The question addressed here is which biaxial strain in the (0001) plane brings the volume per atom of MgSiO3 (R-3) to 8.98 Å³, to within 0.02 Å³, and it is answered by a series of rigid-ion Morse calculations with LAMMPS. The setup permits computations at -3, -2, -1 and 0 %, and no further settings are included in the series.

A first calculation at 0 % gives a value of 9.26 Å³. As the current result is too high and stretching a crystal usually gives it more volume, the search continues on the side this indicates, with -1 %. That run gives 9.12 Å³. Drawing a straight line through the two most recent results, we estimate that the target is reached near -2.0 %. We therefore run at -2 %, the closest available setting, and obtain 8.98 Å³. The target of 8.98 Å³ is thus met within the tolerance, which concludes the search.

For reference, all runs are summarized below in the order in which they were made.

\begin{tabular}{lr}
\hline
strain (\%) & volume per atom (Å³) \\
\hline
0 & 9.26 \\
-1 & 9.12 \\
-2 & 8.98 \\
\hline
\end{tabular}